# Finding the biaxial strain in the (111) plane that gives PbS (rock salt) its target density

We want the biaxial strain in the (111) plane at which the density of PbS (rock salt) comes to 7.70 g/cm³, give or take 0.01 g/cm³. Calculations with WC in SIESTA 5.4.2 should tell us. For this study, runs are limited to -1.5, 0, +1.5 and +3 %, with nothing in between.

First up is 0 %, giving 7.60 g/cm³. So far the result is too low. We know that stretching a crystal usually lowers its density, so that points to -1.5 % as the next setting. It gives 7.70 g/cm³. That is inside the tolerance, so the search stops here after two runs.